The aim here is to find the strain along [100] under uniaxial stress at which BaCu2S2 (I4/mmm) has a maximum zone-centre phonon frequency without LO shift of 299 cm⁻¹, give or take 1 cm⁻¹. Each run uses PET-MAD-S 1.6 in UPET. Runs can be done only at -2, -1, 0, +1 and +2 %, and at no other settings.

Run one is at 0 % and comes out at 296 cm⁻¹.

That is below the target, and a single run does not show which way to move, so a second run is made at +1 %. It gives 293 cm⁻¹.

Drawing a straight line through the last two results puts the target near -1.0 %. We run the nearest available setting, -1 %, and get 299 cm⁻¹.

This is close enough to 299 cm⁻¹, and the search ends.

Here are all the runs from above, in the order they were carried out.

```
strain (%)  max. phonon at Γ, no LO shift (cm⁻¹)
0                                            296
1                                            293
-1                                           299
```